## Searching crystals of space group I-4m2 that contain carbon for a chosen mean nearest-neighbour distance

This part looks for a crystal among 10 crystals of space group I-4m2 that contain carbon whose mean nearest-neighbour distance is 2.02 Å, with a tolerance of 0.02 Å. Candidates are calculated one after the other with vdW-DF-cx, using SIESTA.

Before the search starts, the mean atomic mass of each candidate is known. The values are given below.

| candidate | mean atomic mass (u) |
|---|---|
| Ge2Sn3C | 86 |
| Ge5C | 63 |
| Ge2C | 52 |
| Lu2H2C | 73 |
| In2H2C | 49 |
| Si3Ge2C | 40 |
| La2H2C | 58 |
| Y2H2C | 38 |
| Sc2H2C | 21 |
| Ge2Pb3C | 130 |

The choice of candidates was guided by a trend seen in earlier results for crystals of space group I-4m2 that contain carbon: those with a higher mean atomic mass mostly have a larger mean nearest-neighbour distance. The first candidate is Ge2Pb3C, and its mean nearest-neighbour distance comes out as 2.59 Å. The result lies above the target, so Si3Ge2C is tried next, as its mean atomic mass is lower (40 u). It gives 2.21 Å. This is too high, so the next candidate has a lower mean atomic mass: Sc2H2C, with 21 u. It gives 2.02 Å. The result is within the tolerance, which means this crystal is the answer, found after three runs.